Picking from crystals of space group Cmcm that contain fluorine by band gap on the k-point mesh

10 crystals of space group Cmcm that contain fluorine. Looking for a band gap on the k-point mesh of 3.2 eV (within 0.2 eV). One calculation per candidate, PBE+U in VASP 6.6.1. A gap below 0.1 eV counts as zero.

Formation energy of the candidates, from earlier calculations:

```
candidate  formation energy (eV/atom)
ZrTlNiF7                        −3.18
VMnTlF7                         −2.83
KZrFeF7                         −3.50
LiMn2F5                         −2.99
NiSnSbF7                        −2.14
Rb2VOF5                         −2.99
MnMoO3F2                        −2.43
VReO3F2                         −2.37
VTl2F5                          −2.67
ZrTlCoF7                        −3.18
```

Earlier results on crystals of space group Cmcm that contain fluorine: as the formation energy rises, the band gap on the k-point mesh mostly falls. A higher formation energy usually means a smaller band gap on the k-point mesh. This guides which candidate to try. Run 1 is NiSnSbF7. Its band gap on the k-point mesh comes out at 0.0 eV. Too low a result points to a lower formation energy, and Rb2VOF5, at −2.99 eV/atom, is calculated next, yielding 3.2 eV. This crystal is the one we wanted. Search done after two runs.